**Screening crystals of space group P4/mmm by density of states near the Fermi level**

Using HSE12s in the unnamed plane-wave code, we search 11 crystals of space group P4/mmm for one with a density of states near the Fermi level of 0.18 states/eV per atom, allowing a deviation of 0.02 states/eV per atom. Candidates are calculated one at a time.

The table below collects the mean nearest-neighbour distance of the candidates, taken from earlier calculations.

| candidate | mean nearest-neighbour distance (Å) |
|---|---|
| Al3NiAg2 | 2.653 |
| Sr2Ti2O5 | 2.110 |
| SrYFe2O5 | 2.097 |
| Al3NiRh2 | 2.524 |
| InMo3 | 2.711 |
| Nb3In | 2.860 |
| CaYFe2O5 | 2.083 |
| BaYFe2O5 | 2.119 |
| Ti2Pb2O5 | 2.120 |
| Al3NiRu2 | 2.520 |
| Al4GaIr5 | 2.582 |

We can narrow the search with a trend seen in earlier results for crystals of space group P4/mmm: those with a larger mean nearest-neighbour distance mostly also have a higher density of states near the Fermi level. We begin with Nb3In. Its density of states near the Fermi level comes out as 0.47 states/eV per atom. Too high. The next choice is Ti2Pb2O5, with a smaller mean nearest-neighbour distance of 2.120 Å, and it yields 0.20 states/eV per atom. That is close enough to 0.18 states/eV per atom, and the search among the crystals is complete.